### ZnF2 (rutile) and its minimum direct gap: a scan of strain along [001] under uniaxial stress

At which strain along [001] under uniaxial stress does the minimum direct gap of ZnF2 (rutile) come to 3.348 eV, within 0.009 eV? Calculations with PBEsol, run in FLEUR MaX-R8.1, are used to find out. All structures used here had previously been relaxed with PBE. Runs can be carried out at -3, -1.5, 0, +1.5 and +3 %, and nowhere in between.

The search begins at 0 %, which gives 3.399 eV. This lies above the target. To establish the direction, a second run is carried out at -3 %, which gives 3.496 eV. On a linear estimate from the two latest runs, the target lies near +1.6 %. The nearest setting is +1.5 %, giving 3.351 eV. This meets the target within the tolerance, so the search is complete after three runs.

For reference, the runs are summarised here in the sequence in which they were made.

| strain (%) | minimum direct gap (eV) |
|---|---|
| 0 | 3.399 |
| -3 | 3.496 |
| 1.5 | 3.351 |